# Finding the strain along [1-100] under uniaxial stress that gives Cs3Bi2Br9 (P-3m1) a target mean nearest-neighbour distance

The target here is a mean nearest-neighbour distance of 3.022 Å for Cs3Bi2Br9 (P-3m1), accepted within 0.001 Å. Runs at different values of the strain along [1-100] under uniaxial stress are calculated with PBEsol in the unnamed plane-wave code until one meets it. Calculations are possible at 0, +1.5, +3 and +4.5 %. Settings in between these values are not covered.

At 0 %, the first calculation gives 3.033 Å.

The first run used the setting at one end of the available range, and its result was too high. Only settings on one side of it remain, so the next run uses +3 %, which gives 3.024 Å.

The direction was right, and the next run goes further along it, to +4.5 %. The result there is 3.022 Å.

With this result inside the tolerance, the workflow stops, having used three runs in total.